Calculations in VASP with LDA are used here. They should find the strain along [010] under uniaxial stress at which TiNbSi2 (Pmmm) reaches a transverse strain of -1.402 %, within 0.100 %. For this search, the available settings are -3, -1.5, +1.5 and +3 %. Values in between cannot be calculated.

The search begins at -3 %, with a result of 1.270 %.

We know that a crystal that is stretched in one direction usually shrinks across it. The current value is too high. This points to +1.5 % as the next setting. The result is -0.681 %.

Draw a straight line through the last two results. It hits the target at about +3.2 %. We run the nearest setting, +3 %, and get -1.408 %.

The result matches -1.402 % within the tolerance. We stop here.

The table below lists every run described above, in the order in which it was made.

| strain (%) | transverse strain (%) |
|---|---|
| -3 | 1.270 |
| 1.5 | -0.681 |
| 3 | -1.408 |